Finding the pressure that gives CdS (zinc blende) the wanted lattice parameter a

The question is at which pressure the lattice parameter a of CdS (zinc blende) reaches 5.82 Å, within 0.01 Å. We answer it with PBEsol calculations in GPAW. We can only run the calculation at a fixed set of settings, namely 0, 0.5, 1 and 2 GPa.

So first we try 1 GPa. That gives 5.79 Å. The current value is too low. It is known that pressure usually shortens the lattice parameters. Following that, the next setting is 0 GPa, with a result of 5.82 Å. That meets the target of 5.82 Å within the tolerance. The search took two runs in total.